Matching a wanted formation energy within crystals that contain niobium

Among 14 crystals that contain niobium, one with a formation energy of -2.647 eV/atom, within 0.100 eV/atom, is sought. Candidates are calculated one at a time with r2SCAN in VASP 6.6.1.

Values of mean nearest-neighbour distance for the candidates, taken from earlier calculations:

| candidate | structure | mean nearest-neighbour distance (Å) |
|---|---|---|
| Nb2CrCN2 | Imm2 | 2.1470 |
| TaNb4W2Mo3 | Amm2 | 2.7450 |
| Nb3Al2W3 | Pmm2 | 2.5915 |
| NbVO5 | Pmn2_1 | 1.7672 |
| NbCuO3 | Cc | 1.9376 |
| CsNbSe3 | cubic perovskite | 2.7939 |
| TaNb5C3N3 | P-62m | 2.1922 |
| Lu2TaNbO8 | C2 | 1.9533 |
| La3Y3TaNbO14 | P1 | 2.1062 |
| TaNbW2C2N2 | Pm | 2.2092 |
| NbMoAs4 | Cm | 2.5881 |
| ZrTiNb2N4 | R3m | 2.1888 |
| TaNb5C3N3 | P31m | 2.2064 |
| Nb2VB6 | R-3m | 1.9612 |

For crystals that contain niobium, earlier results link a larger mean nearest-neighbour distance mostly to a higher formation energy. The search uses this to choose candidates. For Nb2CrCN2, the first candidate, the formation energy is -0.851 eV/atom. Too high, hence a smaller mean nearest-neighbour distance. NbVO5, at 1.7672 Å, gives -2.693 eV/atom. The result is within the tolerance, and this crystal is the one sought.